## Target maximum zone-centre phonon frequency without LO shift of TaS2 (single layer): search over biaxial strain in its plane

Which biaxial strain in its plane gives TaS2 (single layer) a maximum zone-centre phonon frequency without LO shift of 372 cm⁻¹, within 1 cm⁻¹? This is determined with PBEsol in VASP 6.6.1. The settings open to calculation are 0, +0.75, +1.5 and +3 %, and no others.

At 0 % the result is 377 cm⁻¹. The result of the first run, made at an end of the range, is too high. Only settings on one side are left, and +1.5 % comes next, giving 368 cm⁻¹. The last two runs, joined by a straight line, put the target at about +0.83 %. The run at +0.75 %, nearest available, gives 372 cm⁻¹. That is close enough to the target, so the search stops here.

Each run described above appears in the following table, in chronological order.

| strain (%) | max. phonon at Γ, no LO shift (cm⁻¹) |
|---|---|
| 0 | 377 |
| 1.5 | 368 |
| 0.75 | 372 |